Exercise: which of 10 crystals of space group P3m1 that contain nitrogen has a formation energy of -1.2919 eV/atom, within 0.0200 eV/atom? The formation energy is calculated with LDA in CP2K 2026.2, one candidate at a time. Start from mean nearest-neighbour distance, known for each candidate from earlier calculations.

| candidate | mean nearest-neighbour distance (Å) |
|---|---|
| GaInAsN | 2.225 |
| GaInN2 | 1.985 |
| Ga3SbPN | 2.199 |
| AlB3As2N6 | 1.749 |
| Al3As2N | 2.157 |
| Al2Ga4P3N3 | 2.078 |
| Ga4SbAsN2 | 2.165 |
| ZrMoCN | 2.202 |
| Sc2BN3 | 1.812 |
| In3P2N | 2.340 |

Earlier results for crystals of space group P3m1 that contain nitrogen show that a larger mean nearest-neighbour distance mostly goes with a higher formation energy. This guides the choice. We start with ZrMoCN: -0.6619 eV/atom. Since the value is too high, Sc2BN3 follows, its mean nearest-neighbour distance being smaller at 1.812 Å. It yields -1.2795 eV/atom. The search ends here: this crystal is the one sought, after two runs.